At which pressure does the effective hole mass of SiGeO4 (P2_1) reach 1.679 mₑ, within 0.050 mₑ? Calculations with PBEsol in Quantum ESPRESSO 7.5 answer this. We can compute results at 0, 3, 6 and 12 GPa, and at no other setting.

First, a run at 0 GPa. It gives 2.726 mₑ. The search started from an extreme setting. That run gave a value that was too high. All remaining settings therefore lie on one side. The next choice was 3 GPa, which gave 2.157 mₑ. Drawing a straight line through the last two results gives about 5.5 GPa. The run at 6 GPa, the nearest setting, yields 1.848 mₑ. This moved toward the target, but not far enough. We go further, to 12 GPa. The result is 1.577 mₑ. Two neighbouring settings, 6 GPa and 12 GPa, bracket the target of 1.679 mₑ. Their results both fall outside the tolerance. No other settings lie between them. The best is 12 GPa, with 1.577 mₑ. Interpolating in a straight line gives about 9.7 GPa.